We look for the share of Nb replaced by Ta at which Nb (bcc) has a density of 16.91 g/cm³, within 0.40 g/cm³. The runs use PBEsol in CP2K. We can only run the calculations at 0, 25, 50, 75 and 100 %.

At 25 %, the first run gives 10.84 g/cm³.

That is too low. We need a second point to see the trend and choose 50 %. The result is 12.89 g/cm³.

From the last two runs, a straight line hits the target at roughly 99 %. At 100 %, the closest setting, the result is 16.99 g/cm³.

This is within the tolerance, so the search ends.